### A screen of crystals that contain palladium for a chosen maximum atomic spin moment

The task: find, among 9 crystals that contain palladium, one with a maximum atomic spin moment of 1.788 μB, to within 0.100 μB. Each candidate is calculated separately with PBE in VASP.

Each candidate's density of states near the Fermi level has been calculated before. The values are listed below.

```
candidate           DOS within 0.2 eV of the Fermi level (states/eV per atom)
NiCuAgPd (Cm)                                                             0.9
MnCoCuPd (Pmm2)                                                           0.8
Cr6PdRuN2 (P4/mmm)                                                        1.1
Mn2PdIr (P4/mmm)                                                          0.7
Ni3PdPt4 (P4mm)                                                           1.5
Fe4NiPd2Pt (C2/m)                                                         0.7
MnCoNi3Pd3 (Pmm2)                                                         1.1
MnPd (R-3m)                                                               0.7
CoNiPdPt (P4mm)                                                           1.2
```

In crystals that contain palladium, density of states near the Fermi level and maximum atomic spin moment mostly move in opposite directions: a higher density of states near the Fermi level goes with a smaller maximum atomic spin moment. Earlier results show this, and we use it here.

First candidate: Mn2PdIr. Result: 3.752 μB. The result is above the target. Next: a crystal with a higher density of states near the Fermi level, namely Cr6PdRuN2 (1.1 states/eV per atom). Result: 2.311 μB. A straight line through the last two results puts the target at a density of states near the Fermi level of about 1.2 states/eV per atom. Of the remaining candidates, CoNiPdPt comes nearest (1.2 states/eV per atom). It gives 1.949 μB. Above the target. Next candidate: Ni3PdPt4, with a higher density of states near the Fermi level of 1.5 states/eV per atom. Result: 0.776 μB. Result: no match. By the search rule and the data so far, the density of states near the Fermi level should lie between 1.2 states/eV per atom and 1.5 states/eV per atom. The remaining candidates all fall outside this range. Closest result: CoNiPdPt, with 1.949 μB.